The task is to find the pressure at which the volume per atom of NaInB2C2 (P-3m1) reaches 10.57 Å³, within 0.03 Å³, using PBEsol calculations in VASP 6.6.1. The available settings were limited to 0, 1.5, 3 and 6 GPa.

Starting at 0 GPa, the calculation gives 10.86 Å³.

So far the result is too high, and because pressure lowers the volume per atom, the search moves to 3 GPa. There the calculation gives 10.58 Å³.

That result lies close enough to 10.57 Å³, so no further run is needed.